Problem: which of 10 crystals that contain silicon has a longitudinal speed of sound of 5.633 km/s within 0.090 km/s? The longitudinal speed of sound is calculated one candidate at a time with SevenNet-0 in SevenNet.

For every candidate the mean atomic mass is available in advance:

| candidate | mean atomic mass (u) |
|---|---|
| HfTiW2Si4 (Pm) | 88.30 |
| Zr2SiN4 (Cc) | 38.08 |
| Co3PtSi8 (Cmmm) | 49.71 |
| Ni2Pt2Si3Ge (Pm) | 83.05 |
| WSiC2 (P-4m2) | 58.99 |
| ZrSi2C3 (P6_3mc) | 30.57 |
| MgSiAs2 (I-42d) | 50.56 |
| WMoSiN (Pmm2) | 80.47 |
| WSi2 (I4/mmm) | 80.00 |
| TaSi2C3 (P3m1) | 45.53 |

Rule from earlier results, limited to crystals that contain silicon: a higher mean atomic mass mostly goes with a lower longitudinal speed of sound. This rule guides the choice.

Zr2SiN4 is calculated first. Its longitudinal speed of sound is 6.855 km/s. Too high. Next: WSiC2, with a higher mean atomic mass (58.99 u). Result: 5.920 km/s. Since the value lies above the target, WSi2 is chosen for its higher mean atomic mass of 80.00 u. It yields 5.596 km/s. This is the crystal sought. The search is complete after three runs.